I wanted to find the pressure at which InSe (P6_3/mmc) has a lattice parameter c of 16.35 Å (tolerance 0.02 Å), so I ran GPAW with PBE+D3(BJ) at several settings. Any run I do has to be at one of 0, 0.5, 1, 1.5 and 2 GPa, as no other settings are possible.

Starting at 0 GPa, I got a value of 16.71 Å. The last result was too high, and since pressure usually shortens the lattice parameters, 1 GPa was the sensible next setting. That run gave 16.45 Å.

From a linear estimate based on the last two results, the target should lie near 1.38 GPa. I ran the closest available setting, 1.5 GPa, and got 16.36 Å. Close enough to the target, so I stopped here.